Which of 10 crystals of three elements has a minimum direct gap of 4.966 eV, within 0.200 eV? We calculate the minimum direct gap with PBE+D3(BJ) in VASP 6.6.1, one candidate at a time. We start from the mean nearest-neighbour distance of each candidate, which earlier calculations provide. The values are collected below.

| candidate | structure | mean nearest-neighbour distance (Å) |
|---|---|---|
| WTeS | C2/m | 2.504 |
| LiCuO | I4/mmm | 1.873 |
| Mg2ZnO3 | I4/mmm | 2.105 |
| BiSbTe3 | Pmc2_1 | 2.960 |
| BiSbSe3 | Pnma | 2.742 |
| SbSI | P2_1/m | 2.723 |
| AsPO4 | Pnma | 1.594 |
| BaZnF4 | R-3m | 2.248 |
| AlHO2 | Pmn2_1 | 1.361 |
| CdGeBr6 | R3 | 2.551 |

Among crystals of three elements, earlier results show the minimum direct gap mostly falling as the mean nearest-neighbour distance rises: a larger mean nearest-neighbour distance usually means a smaller minimum direct gap. This guides the search. We start with SbSI. Its minimum direct gap is 1.510 eV. We need a higher result, which points to a smaller mean nearest-neighbour distance. LiCuO, with 1.873 Å, gives 1.845 eV. The value is too low, so we choose AlHO2, which has a smaller mean nearest-neighbour distance of 1.361 Å. The calculation gives 5.967 eV. A straight line through the last two results puts the target at a mean nearest-neighbour distance of about 1.485 Å. Of the remaining candidates, AsPO4 (1.594 Å) comes nearest, and it gives 4.842 eV. This lies within the tolerance of the target, so we have found our crystal.